Searching crystals that contain germanium for a target effective electron mass

Which of 12 crystals that contain germanium reaches an effective electron mass of 0.86 mₑ, within 0.04 mₑ? We answer this with LDA in GPAW, calculating one candidate at a time. The calculations start from structures already relaxed with rev-vdW-DF2. Earlier calculations supply these values of the minimum direct gap for the candidates:

```
candidate	structure	minimum direct gap (eV)
GeSnPI	Pmn2_1	0.93
MgGeO2	Cm	1.94
GeF2	P2_12_12_1	4.24
GePbPBr	Pmn2_1	0.96
MgTi2GeO6	R3	2.00
Sc2Ge2S5	P-3m1	0.89
BaGeCl4	P4/nmm	2.78
Ge2Sn2Te2SeS	Pm	0.37
Ge2Bi3SbTe8	Pm	0.39
Ge3SnSe2S2	Pm	0.93
GeSnO2	Aem2	2.06
Ge8Te2Se3S3	Pm	0.32
```

Among crystals that contain germanium, a larger minimum direct gap mostly goes with a larger effective electron mass, according to earlier results. The search uses this to pick candidates.

First, we calculate Ge2Sn2Te2SeS and obtain 0.33 mₑ. Since the value is too low, we move to a larger minimum direct gap and calculate GePbPBr (0.96 eV), which yields 0.33 mₑ. That is too low, so the next candidate has a larger minimum direct gap: MgGeO2, at 1.94 eV. It gives 0.86 mₑ. That matches the target of 0.86 mₑ within the tolerance, and the search ends after three runs.